In this example we had 10 crystals of space group Fmm2 that contain sulfur and wanted to find one with an effective hole mass of 0.56 mₑ, within 0.03 mₑ. We calculated the effective hole mass with r2SCAN in the unnamed code, one candidate at a time. Earlier calculations had given us the band gap for each candidate. The table below lists them.

| candidate | band gap (eV) |
|---|---|
| TiZnCu2Se2S2 | 0.6 |
| K3PSe2S2 | 2.5 |
| Zn2AlAgSe2S2 | 2.0 |
| Tl4Se3S | 0.5 |
| Na3PSe2S2 | 2.0 |
| Tl4SeS3 | 0.7 |
| Mg2ZnHgTe2S2 | 1.4 |
| MgCu2SiSe2S2 | 1.7 |
| Li3PSe2S2 | 2.2 |
| Zn2AlAgS2O2 | 0.6 |

From earlier results we knew that, for crystals of space group Fmm2 that contain sulfur, the effective hole mass mostly rose with the band gap. So when we needed a larger effective hole mass, we looked at candidates with a larger band gap. We began with Na3PSe2S2 and obtained an effective hole mass of 0.79 mₑ. This was too high, so next we chose a crystal with a smaller band gap: Mg2ZnHgTe2S2, whose band gap is 1.4 eV. It gave 0.30 mₑ. Using a linear estimate from the last two results, we expected the target at a band gap of about 1.7 eV. Among the remaining candidates, MgCu2SiSe2S2 was nearest, at 1.7 eV. It gave 0.57 mₑ. This was the crystal we had been looking for, so the search stopped here.